We have 10 crystals that contain bismuth, and we want to find one with a bulk modulus of 54 GPa, within 3 GPa. The bulk modulus is calculated with MACE-MPA-0 in MACE 0.3.16, one candidate at a time.

Earlier calculations give us the mean nearest-neighbour distance of every candidate. These values are collected in the following table.

\begin{tabular}{lrr}
\hline
candidate & structure & mean nearest-neighbour distance (Å) \\
\hline
Bi2Sb2Te4SeS & Cm & 2.982 \\
Cr3Co3Bi2 & P-6m2 & 2.470 \\
KSn2BiO6 & C2/m & 2.106 \\
LiNbAgBiO6 & R3 & 2.070 \\
RbBiTe2 & P6\_3/mmc & 3.318 \\
In2CuBiSe2 & I-4m2 & 2.627 \\
NaBiO3 & R3c & 2.162 \\
K4AgAuBi2 & C2/m & 3.227 \\
Ca2Mg4Bi3As & Cm & 2.896 \\
Ca4BiAs & I4mm & 3.137 \\
\hline
\end{tabular}

Earlier calculations on crystals that contain bismuth show a trend that guides our choice: crystals of this kind with a larger mean nearest-neighbour distance mostly have a lower bulk modulus. We begin the search with In2CuBiSe2. The result is 45 GPa. Too low. So the next pick has a smaller mean nearest-neighbour distance. Cr3Co3Bi2, with 2.470 Å, gives 52 GPa. We can stop here: this crystal meets the target of 54 GPa.